Goal: the pressure at which Zr2TiVS8 (P-3m1) has a lattice parameter c of 21.735 Å, within 0.060 Å. Calculations with r2SCAN+D3(BJ) in VASP 6.6.1. Only 0, 1, 2 and 4 GPa are available as settings.

Beginning at 0 GPa: 22.855 Å. Pressure usually shortens the lattice parameters. With the value too high, this points to 2 GPa, which gives 22.158 Å. A straight line through the last two runs reaches the target near 3.2 GPa. The nearest available setting is 4 GPa, which gives 21.736 Å. That meets the target of 21.735 Å within tolerance after three runs. Search complete.